This report covers a search for the pressure that gives H2SeO3 (P1) an effective electron mass of 1.16 mₑ within 0.01 mₑ, based on r2SCAN+D3(BJ) calculations in VASP 6.6.1. Calculations are restricted to the settings 0, 2, 4 and 6 GPa.

Starting at 4 GPa, the result is 0.97 mₑ. The value falls short of the target. To establish which way to go, a run at 0 GPa follows. It gives 1.16 mₑ. This agrees with the target within tolerance, which ends the search.